# Finding the strain along [110] under uniaxial stress that gives ZrTiPb2O6 (P4mm) a target mean nearest-neighbour distance

At what strain along [110] under uniaxial stress does ZrTiPb2O6 (P4mm) reach a mean nearest-neighbour distance of 2.0533 Å, to within 0.0007 Å? To find out, we run PET-MAD-S 1.6 calculations in UPET 0.3.1 at several settings. The settings available for a run are -3, -2, -1 and 0 %, and nothing in between.

At 0 %, the first calculation comes out at 2.0675 Å. The result so far is too high. Since stretching a crystal usually moves its atoms apart, the next run moves to −2 %, which gives 2.0582 Å. From the last two runs, a linear estimate lands at about −3.1 %. The closest setting we have is −3 %. There the value is 2.0532 Å. This meets the target within the tolerance. The search took three runs in total.